The aim here is to find the pressure at which ZrCl4 (P2/c) has a lattice parameter c of 6.00 Å, give or take 0.02 Å, using calculations with PBE+D3(BJ) in GPAW. The calculations can only be run at a fixed set of settings, however: 0, 1.5, 3 and 6 GPa.

The opening run is made at 6 GPa and returns 5.88 Å. So far the value is too low. Since pressure usually shortens the lattice parameters, the next setting to try is 1.5 GPa, which gives 6.09 Å.

A straight line through the last two runs reaches the target at about 3.4 GPa. The nearest available setting is 3 GPa, which gives 6.00 Å. The result is within the tolerance, so the search finishes after three runs.